At which pressure does the minimum direct gap of ScGaIn2N4 (Cm) reach 1.113 eV, within 0.009 eV? This is determined by calculations with PBEsol in VASP. The available settings are limited to 0, 2.5, 5 and 7.5 GPa.

A first run at 2.5 GPa gives 1.057 eV. Too low, but one run does not show which way to go. At 0 GPa, 0.992 eV is obtained. By a straight line through the two latest results, the target lies at about 4.7 GPa. The run at 5 GPa, nearest to it, gives 1.118 eV. This meets the target of 1.113 eV within the tolerance. No further runs were made.